A screen of crystals that contain selenium for a chosen Debye temperature

The task was to find a crystal with a Debye temperature of 203.50 K, within 3.00 K, among 11 crystals that contain selenium. Calculations used Stillinger-Weber in LAMMPS, one crystal after another.

The volume per atom of every candidate was already known from earlier calculations. Here they are.

```
candidate      structure  volume per atom (Å³)
ZnCd2TeSeS        Pmn2_1                26.876
Zn3Cd3TeSe3S2       P31m                25.105
Cd5Te3SeS             Pm                30.714
Cd4HgTe4Se          Imm2                32.658
Zn5CdTe3Se3           Cm                26.375
Zn3Hg3Te4Se2        P3m1                28.657
Zn6Te5Se              C2                27.361
ZnCd4Te4Se           R3m                31.473
Cd8TeSe4S3           R3m                27.317
CdHg3SeS3           Amm2                25.740
ZnCd2TeSeS          Pmm2                26.872
```

The choice followed earlier results for crystals that contain selenium. In these, the Debye temperature was mostly lower where the volume per atom was larger. We started with CdHg3SeS3. It gave 215.49 K. Too high. The next candidate needed a larger volume per atom. Zn5CdTe3Se3 had 26.375 Å³ and gave 256.22 K. Against the rule of thumb, Zn5CdTe3Se3 took us further from the target. Clearly volume per atom was not the only factor. The search continued. With the result above the target, Cd5Te3SeS is calculated next, as its volume per atom of 30.714 Å³ is larger. This yields 218.24 K. From the last two results, a straight line pointed to a volume per atom near 32.398 Å³. We took Cd4HgTe4Se, whose volume per atom was 32.658 Å³. It gave 183.94 K. A linear estimate placed the target at a volume per atom of about 31.549 Å³. Among the remaining crystals, ZnCd4Te4Se was closest at 31.473 Å³. It came out at 203.18 K. That result lay within the tolerance. This was the crystal looked for, found after five runs.